Among 8 crystals of three elements, we search for one with a band gap of 2.21 eV, within 0.06 eV, calculating each candidate in turn with LDA in GPAW. All calculations start from crystal structures that PBE+D3(BJ) has already relaxed. For each candidate, the table lists the mean atomic mass, which is known beforehand.

| candidate | structure | mean atomic mass (u) |
|---|---|---|
| PdPtS2 | C2/m | 91 |
| W2SeS3 | Pm | 90 |
| ZrTiS4 | P-6m2 | 45 |
| SbSBr | Pnma | 78 |
| Ga5InTe6 | Cm | 102 |
| VSbTe4 | P-6m2 | 114 |
| ZrTiO4 | P-3m1 | 34 |
| BiSb3Te6 | Cm | 134 |

Among crystals of three elements, a higher mean atomic mass mostly goes with a smaller band gap, according to earlier results. The search uses this to pick its next candidate. First up is W2SeS3, yielding 0.76 eV. Too low. We turn to ZrTiO4, whose mean atomic mass is lower at 34 u, and obtain 2.23 eV. This is the crystal the search is after, found after two runs.